For ZrO2 (I4_1/amd), the static permittivity depends on the biaxial strain in the (001) plane. The aim is to find the setting that gives 16.80 within a tolerance of 0.30, and PBEsol calculations in Quantum ESPRESSO 7.5 are used for this. Calculations can be carried out at the following settings only: -1.5, 0, +1.5 and +3 %.

At 0 %, the calculation yields 15.79. As the result lies too low and one run gives no direction, a second calculation is carried out at +3 %. It yields 20.22. The target is seen to lie between the results at 0 % and +3 %, so +1.5 %, which lies between them, is tried next. It gives 17.52. The target 16.80 lies between the results for the neighbouring settings 0 % and +1.5 %, but neither result falls within the tolerance. The closest is obtained with +1.5 %, namely 17.52. A straight line between the two results reaches the target at about +0.9 %.